Finding a wanted ionisation energy within films that contain magnesium

The aim was to find which of 11 films that contain magnesium had an ionisation energy of 5.68 eV, within 0.08 eV. The ionisation energy was calculated for one candidate at a time with LDA in SIESTA 5.4.2. The crystal structures had been relaxed with PBE before these calculations.

For reference, the candidates' band gaps from earlier calculations were as follows.

```
candidate,crystal structure,film,band gap (eV)
SrMgF4(010),Cmc2_1,14.7 Å,6.1
MgCd3HgTe5(100),Imm2,4.7 Å,1.9
MgGeN2(100),Pna2_1,5.6 Å,1.4
MgAl2N2(11-20),R-3m,9.1 Å,0.8
BaMg2Sb2(10-11),P-3m1,14.9 Å,0.9
MgCd2Te3(11-20),P3m1,7.0 Å,1.8
MgO(11-20),P6_3/mmc,3.5 Å,3.2
MgGaInO4(11-20),R3m,8.5 Å,1.5
Mg3PN(100),Pnma,5.9 Å,1.4
MgSiN2(110),I-42d,4.9 Å,2.0
MgHf2IN3(110),P4/mmm,6.7 Å,0.2
```

The search drew on earlier results for films that contain magnesium, in which a larger band gap mostly coincided with a higher ionisation energy.

The first candidate was MgHf2IN3(110), with a calculated ionisation energy of 4.86 eV.

The result lay below the target. The next candidate, MgGeN2(100), had a larger band gap (1.4 eV) and gave 5.07 eV.

Too low. A larger band gap was sought, and MgSiN2(110), at 2.0 eV, gave 5.15 eV.

A linear estimate from the last two results placed the target near a band gap of 6.0 eV. The closest candidate left was SrMgF4(010), at 6.1 eV, which gave 7.96 eV.

A straight line through the two latest results set the target near a band gap of 2.8 eV, so MgO(11-20), at 3.2 eV, was calculated next. It gave 5.72 eV.

With this result inside the tolerance, the crystal was identified and no further candidates were examined. The search used five runs.